We calculate the band gap of 12 crystals of space group I-42d one by one with LDA in CP2K 2026.2 until one lands within 0.1 eV of 0.7 eV. For each candidate, the volume per atom is known from earlier calculations and appears in the following table.

| candidate | volume per atom (Å³) |
|---|---|
| InAlSb2 | 30.9 |
| SiGeN2 | 11.7 |
| Zn2TeSe | 24.5 |
| Si2GeN4 | 9.9 |
| InAlN2 | 12.4 |
| GaInAs2 | 24.8 |
| CdGeP2 | 21.6 |
| AgPN2 | 10.7 |
| AlInP2 | 22.2 |
| InCuSe2 | 23.6 |
| CaSiAs2 | 22.8 |
| AlCuSe2 | 20.9 |

Earlier results for crystals of space group I-42d show that a larger volume per atom mostly goes with a smaller band gap. This guides the choice of the next candidate.

1. We start with InAlN2, which gives 1.6 eV.
2. The result exceeds the target. We move to a larger volume per atom and take AlCuSe2 (20.9 Å³), which yields 1.0 eV.
3. The straight line through the two latest results hits the target near a volume per atom of 25.1 Å³. GaInAs2, at 24.8 Å³, is the nearest remaining choice and returns 0.0 eV.
4. A straight line through the last two results puts the target at a volume per atom of about 22.1 Å³. The closest remaining candidate is AlInP2, at 22.2 Å³, and it gives 1.6 eV.
5. From the last two results, a linear estimate gives a volume per atom of about 23.7 Å³. The closest candidate left is InCuSe2 (23.6 Å³), which gives 0.0 eV.
6. Fitting a straight line to the last two points gives a volume per atom of roughly 23.0 Å³. Of the remaining crystals, CaSiAs2 comes closest at 22.8 Å³. It yields 0.7 eV.

This crystal meets the target of 0.7 eV, so the search ends after six runs.